The mean nearest-neighbour distance of LiZnAuSn (F-43m) was to be brought to 2.8251 Å, within 0.0030 Å, by choosing the pressure. Each run used optB86b-vdW in VASP. Runs were possible only at 0, 1.5, 3, 4.5 and 6 GPa.

The first run, at 6 GPa, gave 2.7782 Å. The last value came out too low. As pressure usually brings the atoms closer together, the appropriate side was clear, and 3 GPa produced 2.8084 Å. From a straight line through the last two points, the target lay at about 1.3 GPa. A run at the nearest available setting, 1.5 GPa, returned 2.8257 Å. This was close enough to 2.8251 Å to end the search. In total it took three runs.